At which biaxial strain in the (001) plane does the minimum direct gap of GeSnO3 (C2/m) come to 1.139 eV, within 0.010 eV? Calculations with rev-vdW-DF2, run in VASP 6.6.1, are used to find out. Calculations are available only at -1.5, -0.75, 0, +0.75 and +1.5 %.

Starting at 0 %, the result is 1.168 eV. As the result is too high and the direction is not yet known, a further run is made at +1.5 %. This gives 1.259 eV.

A straight line through the last two runs reaches the target at about −0.48 %. The nearest available setting is −0.75 %, which gives 1.119 eV. Neither −0.75 % nor 0 % gives a result within the tolerance, although the target, 1.139 eV, lies between them. The closer of the pair is −0.75 %, at 1.119 eV. Interpolating linearly between them gives an estimate of about −0.44 %.